Which of 13 crystals that contain silicon has a volume per atom of 24.6 Å³, within 0.6 Å³? To answer this, PBE calculations are run in VASP on one candidate after another. For all candidates the mean atomic mass is available in advance, as shown below.

```
candidate           mean atomic mass (u)
CaSi3N2 (P6/mmm)                   25.39
BaY3Si (P-6m2)                     86.43
MoSi5 (R-3m)                       39.40
Co2Si (P6_3/mmc)                   48.65
Si3B (Pmmn)                        23.77
Y2Si (cubic Laves)                 68.63
Si2Ge (R3m)                        42.93
Si3Ge (I4/mmm)                     39.22
SnSiO4 (Cmmm)                      35.13
Si2GeSn (P-4m2)                    61.88
MgSi3N (P6/mmm)                    24.51
Ta5Si (I422)                      155.47
MgSi3N (Pm)                        24.51
```

The choice was guided by a trend seen in earlier results for crystals that contain silicon, namely that a higher mean atomic mass mostly comes with a larger volume per atom. The first calculation is made for MgSi3N (Pm) and gives 16.3 Å³. With the result too low, Y2Si is chosen next for its higher mean atomic mass of 68.63 u. It gives 26.2 Å³. A linear estimate from the two most recent results places the target near a mean atomic mass of 61.50 u. Among the crystals left, Si2GeSn, with 61.88 u, is closest and yields 24.9 Å³. This crystal therefore meets the target of 24.6 Å³, and no further candidates need to be examined.